# Band gap of PtSeS (single layer) as a function of share of Se replaced by Te

Target: a band gap of 1.196 eV (within 0.030 eV) for PtSeS (single layer). The share of Se replaced by Te is varied and each setting is calculated with LDA+SOC in VASP. The geometries were relaxed with PBE prior to these calculations. The answer is limited to the computed settings, which are 0, 33.3, 66.7 and 100 %.

Starting at 66.7 %, the run gives 0.897 eV. Since the result falls short of the target and a single run cannot show the direction, 100 % is tried next. The result is 0.655 eV. The last two results, joined by a straight line, point to about 26 %. At 33.3 %, the nearest setting, the result is 1.112 eV. Right direction, not far enough: the next run is at 0 %, giving 1.281 eV. Neither 0 % nor 33.3 %, two neighbouring settings, gives a result within the tolerance, although the target of 1.196 eV lies between them. Setting 33.3 % is closer, with 1.112 eV. The target would be reached at about 17 % on a straight line between the two.